The question is at which pressure the lattice parameter b of AgW3 (Cmmm) reaches 4.521 Å, within 0.002 Å. Calculations with EAM in LAMMPS 22 Jul 2025 answer it. Only the settings 0, 1.5, 3 and 4.5 GPa are available for runs.

At 0 GPa, the first run gives 4.532 Å. Status: the value is too high. Known relation: pressure usually shortens the lattice parameters. Next setting: 1.5 GPa. Result: 4.521 Å. This matches the target of 4.521 Å closely enough. The search ends.